The question is at which biaxial strain in the (100) plane the volume per atom of TiSnPb2O6 (I4/m) reaches 13.01 Å³. A tolerance of 0.03 Å³ is allowed. Calculations with PBE in VASP 6.6.1 answer it. Only the following settings can be computed: -2, -1, 0, +1 and +2 %.

At 0 %, the first run yields 13.22 Å³. The value so far is too high. We know that stretching a crystal usually gives it more volume. The next setting is therefore −2 %. It gives 12.93 Å³. Draw a straight line through the last two points. It meets the target near −1.4 %. At −1 %, the closest setting, we get 13.07 Å³. The settings −2 % and −1 % are neighbours. The target 13.01 Å³ lies between their results. Neither result is within the tolerance. The closest is −1 %, with 13.07 Å³. A straight line between the two results reaches the target at about −1.4 %.